## Finding a match for a specified band gap among crystals of space group P1 that contain oxygen

To find a crystal among 12 crystals of space group P1 that contain oxygen whose band gap equals 3.966 eV within 0.200 eV, we calculated the band gap candidate by candidate using PBEsol in the unnamed plane-wave code. The candidates and their mean nearest-neighbour distance, taken from earlier calculations, are summarised in the following table.

```
candidate,mean nearest-neighbour distance (Å)
TaNb3O10,1.869
Ta3VO10,1.838
Mg4Al3InP4O20,1.660
Li2H6SeSO10,1.326
ZrTiV2O8,1.872
ScGa2InO6,1.929
LaYSiGeO7,1.796
Ti2NbVO8,1.921
ScAlGa2O6,1.856
ZrTiSi2O8,1.707
Si3GeAs4SeO,2.139
Si3GeP4SeO,2.080
```

Earlier results for crystals of space group P1 that contain oxygen link a larger mean nearest-neighbour distance to a smaller band gap in most cases, and this tendency served as a guide in choosing among them.

The first candidate, Ti2NbVO8, gives a band gap of 0.000 eV.

As the value lies below the target, the search continued with Li2H6SeSO10, which has a smaller mean nearest-neighbour distance of 1.326 Å and gives 4.082 eV.

With agreement within the tolerance, this crystal is the one sought, found after two runs.